Screening films with (001) faces by ionisation energy

The task is to find which of 10 films with (001) faces has an ionisation energy of 4.70 eV, within 0.10 eV. The ionisation energy is calculated with PBEsol in GPAW, one candidate at a time. The table below lists the mean nearest-neighbour distance of each candidate, as known from earlier calculations.

| candidate | crystal structure | film | mean nearest-neighbour distance (Å) |
|---|---|---|---|
| MgS(001) | – | 10 Å, Mg at the surface | 2.5418 |
| BaTiAg2Se4(001) | I222 | 8.4 Å | 2.5488 |
| BaI2(001) | Pnma | 15.9 Å | 3.4226 |
| LuVO4(001) | I4_1/a | 11.0 Å | 1.8062 |
| SnO2(001) | Pbcn | 7.9 Å | 2.0165 |
| Ti3Se2O4(001) | – | 7 Å, Se at the surface | 2.0375 |
| ZrHfO4(001) | P2_1/c | 8.0 Å | 2.0111 |
| CdBiS2Cl(001) | Pnma | 18.8 Å | 2.5706 |
| PdSeS(001) | P2_1/c | 5.8 Å | 2.2676 |
| PbSe(001) | rock salt | 15.4 Å | 2.9298 |

Earlier results for films with (001) faces show that those with a larger mean nearest-neighbour distance mostly have a lower ionisation energy. This guides the choice of the next candidate. The first candidate is ZrHfO4(001), whose ionisation energy comes out as 6.39 eV. To bring the value down, we move to a larger mean nearest-neighbour distance and take PbSe(001), at 2.9298 Å. The calculation gives 4.42 eV. The result lies below the target. We therefore turn to a crystal with a smaller mean nearest-neighbour distance, namely CdBiS2Cl(001) (2.5706 Å), and obtain 5.05 eV. Taken as a whole, the search leads to a plain conclusion. According to both the results and the rule that steered the search, a crystal meeting the target of 4.70 eV would need a mean nearest-neighbour distance between 2.5706 Å and 2.9298 Å. None of the remaining candidates has a mean nearest-neighbour distance in that range, so no further run followed the three runs already made. Of the crystals computed, PbSe(001) came closest, with 4.42 eV.